This section looks for the pressure at which Sr3ZrHfTiO9 (Amm2) has a lattice parameter c of 17.2943 Å. A deviation of 0.0200 Å is allowed. The calculations use rev-vdW-DF2 in CP2K 2026.2. Runs are possible only at the following settings: 0, 3, 6 and 12 GPa.

I started at 3 GPa. This gives 17.1900 Å.

So far the result is too low. Since pressure usually shortens the lattice parameters, the next setting should be 0 GPa. The run with 0 GPa gives 17.2924 Å.

This result is within the tolerance of the target. The search ends here.